**Determination of the biaxial strain in the (0001) plane that gives ZrHf (WC type) the required strain normal to the plane**

Calculations with PET-OMat-S in UPET are carried out at several settings of biaxial strain in the (0001) plane in order to determine where the strain normal to the plane of ZrHf (WC type) reaches 0.98 %, within 0.20 %. The set of admissible settings is restricted to -3, -1.5, +1.5 and +3 %.

Starting at +1.5 %, the value obtained is -0.92 %. At this stage the result is too low. It is known that a crystal that is stretched in a plane usually gets thinner across it. The search therefore moves to -3 %, where the calculated value is 2.29 %.

A straight line through the last two runs reaches the target at about -1.2 %. The nearest available setting is -1.5 %, which gives 1.04 %. As this lies within the tolerance, the search terminates here.